Among 11 crystals of space group P4/nmm, which one has a Debye temperature of 423 K? The tolerance is 10 K. Candidates are calculated one after another with MACE-MPA-0 in MACE. Earlier calculations provide one volume per atom per candidate. The table lists these values.

```
candidate   volume per atom (Å³)
TiCrN2                      9.10
TiPdSi                     15.65
NaLaSO                     19.98
TaSiSb                     18.29
ThCo2As2                   16.40
Li2ZrSiO5                  11.25
LiNdSO                     16.91
HfNiGe                     15.79
NaMnP                      17.09
AlGaFe2Co4                 11.75
ZrNbCN                     11.82
```

The choice of candidates follows a trend seen in earlier results for crystals of space group P4/nmm. In these, a larger volume per atom usually comes with a lower Debye temperature.

We start with HfNiGe. The calculation gives 334 K. This is too low. A crystal with a smaller volume per atom is next: ZrNbCN, with 11.82 Å³. It gives 656 K. From a linear estimate through the last two points, the target lies at a volume per atom of about 14.69 Å³. TiPdSi, at 15.65 Å³, comes closest and returns 386 K. The search does not find the wanted crystal. Its volume per atom is expected between 11.82 Å³ and 15.65 Å³, according to the results and the guiding rule. No untried candidate has a volume per atom in that interval. The best result so far belongs to TiPdSi, with 386 K. This conclusion rests on three runs in total.